# Setting thickness of a film with (100) faces to reach a chosen mean nearest-neighbour distance in TaWSi2Ge2 (C2/m)

This brief records a search for the thickness of a film with (100) faces that brings the mean nearest-neighbour distance of TaWSi2Ge2 (C2/m) to 2.621 Å, to within 0.004 Å, using MACE-MPA-0 as implemented in MACE. Calculations are available only at the following settings: 4.1, 8.2, 12.3 and 16.4 Å.

The search begins at 4.1 Å, which gives 2.550 Å. An extreme setting was used for the first run, and the resulting value fell short of the target. The remaining settings all lie on one side of it. Of these, 8.2 Å came next and gave 2.589 Å.

The change was in the right direction but insufficient. Continuing to 12.3 Å yields 2.621 Å. This meets the target within the tolerance. The search concludes after three runs.

All runs are summarised in the following table in chronological order.

```
thickness (Å)  mean nearest-neighbour distance (Å)
4.1                                          2.550
8.2                                          2.589
12.3                                         2.621
```